For KMgBi (P4/nmm), we look for the shear strain between [100] and [001] that brings the mean nearest-neighbour distance to 3.2329 Å, allowing a tolerance of 0.0005 Å. Each run is a calculation with PBE in GPAW 26.7.0. The calculations are limited to a fixed set of settings, namely 0, +0.75, +1.5 and +2.25 %, and no values in between are available.

A first run at 0 % yields 3.2429 Å. With the first run at one end of the range and its value too high, there is only one direction left to search. +1.5 % comes next and yields 3.2360 Å.

A linear estimate from the last two runs puts the target at roughly +2.17 %. The nearest setting is +2.25 %, which gives 3.2327 Å. With this the target of 3.2329 Å is reached within the tolerance, and the search ends after three runs.